We want the strain along [11-20] under uniaxial stress at which the density of Ag2O (CdI2 type) comes to 8.663 g/cm³, give or take 0.005 g/cm³. Calculations with PBE in Quantum ESPRESSO should tell us. Keep in mind that the calculations can only be done at -2, -1, 0, +1 and +2 %.

At -1 %, the first result is 8.730 g/cm³. So far the result is too high. We know that stretching a crystal usually lowers its density, so that points to 0 % as the next setting. It gives 8.706 g/cm³.

A straight line through the last two runs reaches the target at about +1.8 %. The nearest available setting is +2 %, which gives 8.662 g/cm³. That is inside the tolerance, so the search stops here after three runs.